Search among 12 crystals of four elements for a maximum zone-centre phonon frequency without LO shift of 590 cm⁻¹, within 20 cm⁻¹. Each candidate is calculated separately with MACE-MPA-0, using MACE.

Earlier calculations give the mean nearest-neighbour distance for each candidate, as listed below.

\begin{tabular}{lrr}
\hline
candidate & structure & mean nearest-neighbour distance (Å) \\
\hline
TaNb2AlCo8 & R3m & 2.4828 \\
MnCoSb2As2 & Pm & 2.4508 \\
Ta3NbN4O4 & Cm & 1.9638 \\
La2ScRuO6 & Fm-3m & 2.1692 \\
Si4Ge4PbC & R3m & 2.3192 \\
GaIn3Cu4O8 & P2/m & 1.9312 \\
PaBa2NdO6 & Fm-3m & 2.3993 \\
NdTiSO2 & P4/mmm & 2.2291 \\
MgHfFe2Pt2 & Imm2 & 2.6042 \\
Ba2NbCoO6 & P4/mmm & 2.1722 \\
ZnCrFeCo & F-43m & 2.5385 \\
Cr2AlWN4 & P3m1 & 2.0525 \\
\hline
\end{tabular}

Earlier results for crystals of four elements show that those with a larger mean nearest-neighbour distance mostly have a lower maximum zone-centre phonon frequency without LO shift. This guides the choice of the next candidate. We start with Ta3NbN4O4. The result is 924 cm⁻¹. To lower the result, Si4Ge4PbC is taken next, with a larger mean nearest-neighbour distance of 2.3192 Å. It gives 426 cm⁻¹. From the last two results, a straight line places the target near a mean nearest-neighbour distance of 2.2022 Å. Nearest among those left: NdTiSO2 (2.2291 Å). Result: 367 cm⁻¹. Contrary to the rule of thumb, NdTiSO2 lies further from the target. Hence the mean nearest-neighbour distance does not decide alone, and the search goes on. Since the value is below the target, we move to a smaller mean nearest-neighbour distance and take Cr2AlWN4, whose mean nearest-neighbour distance is 2.0525 Å. The result is 581 cm⁻¹. This crystal meets the target 590 cm⁻¹ within the tolerance, so it is the one sought. The search ends after four runs.